There are 10 crystals of three elements to choose from, and the goal is an elastic constant C11 of 150.2 GPa within 10.0 GPa. Candidates are calculated in turn with PET-OMat-S in UPET. The table lists the mean nearest-neighbour distance for each candidate, as obtained in earlier calculations.

| candidate | structure | mean nearest-neighbour distance (Å) |
|---|---|---|
| NbFeBi | half-Heusler | 2.64 |
| ZrW2N3 | P-3m1 | 2.18 |
| GaInSb2 | P4/mmm | 2.99 |
| In2AsP | R3m | 2.61 |
| GdYP2 | R-3m | 2.85 |
| GePb2C | P-4m2 | 2.49 |
| Al9CuAg2 | P4/mmm | 2.81 |
| YPtBi | half-Heusler | 2.92 |
| HfNb4C3 | P6_3/mmc | 2.33 |
| HgRu3C | Pm-3m | 2.22 |

Earlier results for crystals of three elements show that those with a larger mean nearest-neighbour distance mostly have a lower elastic constant C11. That guides the choice of the next candidate. The first candidate is HfNb4C3, with an elastic constant C11 of 333.9 GPa. That is too high, so the next pick has a larger mean nearest-neighbour distance: NbFeBi, with 2.64 Å. It gives 306.7 GPa. To bring the value down, the next candidate has a larger mean nearest-neighbour distance: GaInSb2 (2.99 Å). The result is 63.7 GPa. A straight line through the last two results puts the target at a mean nearest-neighbour distance of about 2.87 Å. Of the remaining candidates, GdYP2 comes closest with 2.85 Å, and it gives 143.7 GPa. This is close enough to 150.2 GPa, and the search ends here after four runs.